### Finding a crystal with a chosen degree of spin polarisation near the Fermi level among crystals of space group R-3

Among 14 crystals of space group R-3, one with a degree of spin polarisation near the Fermi level of 97.6 % is sought. The tolerance is 2.0 %. Calculations run one by one with VASP and PBEsol.

Earlier calculations provide the mean nearest-neighbour distance for all candidates. The table gives them.

```
candidate	mean nearest-neighbour distance (Å)
BaMoB2O6	1.5798
MnCoO3	1.8721
La2MnCoO6	2.0162
BaSc2FeO6	2.0006
CuSnF6	1.9926
VAlO3	1.8804
Sc2AlRuO6	1.9427
Ba2LaIrO6	2.1628
La2AlRuO6	2.0096
NbMnB2O6	1.5296
CaLu2CrO6	2.0090
Ba2SrRuSe6	2.6783
CoSnO3	2.0303
MnFeBi2O6	2.0230
```

Among crystals of space group R-3, a larger mean nearest-neighbour distance mostly goes with a lower degree of spin polarisation near the Fermi level. This rule comes from earlier results. It is used to pick the next candidate.

First, CaLu2CrO6 is calculated. It gives 100.0 %. This is above the target. The next candidate should have a larger mean nearest-neighbour distance. The choice is CoSnO3 (2.0303 Å), which gives 99.3 %. This crystal meets the target of 97.6 %. The search ends here.